The search covers 11 crystals of space group P4/mmm that contain tellurium for a bulk modulus of 55.51 GPa ± 0.90 GPa. Each candidate is calculated separately with PET-OMAD-S in UPET.

For each candidate, the formation energy is available from earlier calculations. The values are as follows.

| candidate | formation energy (eV/atom) |
|---|---|
| HgPbTeS | -0.235 |
| Cd2Sn2TeSe3 | -0.395 |
| GaAgTeSe | -0.160 |
| Cd3SnTe4 | -0.276 |
| Ga2TeS | -0.253 |
| CdPtTeSe | -0.160 |
| Zn3SnTe4 | -0.169 |
| NaLiSc2Te4 | -1.050 |
| Sr6TeCN2 | -0.424 |
| NaSc2HgTe4 | -0.824 |
| HgSnTeSe | -0.198 |

Earlier results for crystals of space group P4/mmm that contain tellurium mostly pair a higher formation energy with a higher bulk modulus. The next candidate is chosen on that basis.

Candidate one, HgSnTeSe, yields 53.18 GPa. CdPtTeSe follows, chosen for its higher formation energy of -0.160 eV/atom. Result: 97.20 GPa. The value is too high. Zn3SnTe4, whose formation energy is lower at -0.169 eV/atom, gives 55.89 GPa. This is close enough to 55.51 GPa. The crystal sought has been found after three runs.